The task is to find a volume per atom of 11.11 Å³, within 0.30 Å³, among 11 crystals that contain hafnium. Candidates are calculated one at a time using PBEsol in the unnamed plane-wave code.

We start from the mean atomic mass of each candidate, already available and shown below.

```
candidate   structure  mean atomic mass (u)
Zr3HfAl2C2       P3m1                 66.27
Hf5MnAs4         C2/m                124.71
HfTiVN3          I4mm                 53.22
HfSi2Ge3N8         Pm                 40.33
Zr3HfO8          R-3m                 48.35
ZrHfAsC          P3m1                 89.16
HfTiSnN3         I4mm                 64.51
Hf2VO6          P-3m1                 55.99
HfAg3        P6_3/mmc                125.53
NaLaZrHfO6         Cm                 52.76
Hf2Sb2O7        Fd-3m                 64.77
```

In earlier results for crystals that contain hafnium, the mean atomic mass and the volume per atom mostly rose together, with a higher mean atomic mass matching a larger volume per atom. This informs which candidate comes next.

The first result, for HfTiVN3, is 9.91 Å³.

The value is short of the target, so we pick HfTiSnN3, whose mean atomic mass is higher at 64.51 u. The calculation gives 11.58 Å³.

To bring the value down, the next candidate has a lower mean atomic mass. This is Hf2VO6 at 55.99 u, giving 10.02 Å³.

The search ends without a match. From the results so far and the rule that guided the search, the wanted crystal should have a mean atomic mass between 55.99 u and 64.51 u, but none of the untried candidates lies in that range. The closest result was that of HfTiSnN3, at 11.58 Å³.